### Screening films with (11-20) faces for a target electron affinity

In this example we search 10 films with (11-20) faces for one with an electron affinity of 3.723 eV, within 0.060 eV. Each candidate's electron affinity is calculated in turn with LDA in CP2K 2026.2. These calculations start from crystal structures that had been relaxed with another method, namely PBE. Earlier calculations provide the following values of the band gap for the candidates.

```
candidate           crystal structure   film  band gap (eV)
CdGeN2(11-20)                     R3m  8.4 Å           0.20
MgCdSe2(11-20)                   P3m1  4.3 Å           2.54
ZnHg4S5(11-20)                    R3m  6.2 Å           1.04
MgPbSeS(11-20)                    R3m  4.0 Å           2.27
Al5AsP4(11-20)                    R3m  3.9 Å           2.19
Al2Ga2SbAs3(11-20)                R3m  4.2 Å           1.62
MgZnCdO3(11-20)                  P3m1  9.4 Å           0.70
Tl3ICl2(11-20)                  P-6m2  4.6 Å           2.67
ZnS(11-20)                        R3m  5.8 Å           2.48
Cu3Ag2BrCl4(11-20)                R3m  7.9 Å           1.17
```

A helpful pattern from earlier results on films with (11-20) faces is that a larger band gap usually comes with a smaller electron affinity. We follow it when choosing.

The first candidate is ZnHg4S5(11-20). Its electron affinity comes out as 4.816 eV. The result is above the target, so the next candidate should have a larger band gap. We choose Al5AsP4(11-20), with 2.19 eV, and get 3.933 eV. A linear estimate from the last two results suggests a band gap of about 2.46 eV. Among those left, ZnS(11-20) is nearest at 2.48 eV. Its result is 3.759 eV. This is close enough, so this crystal is our answer after three runs.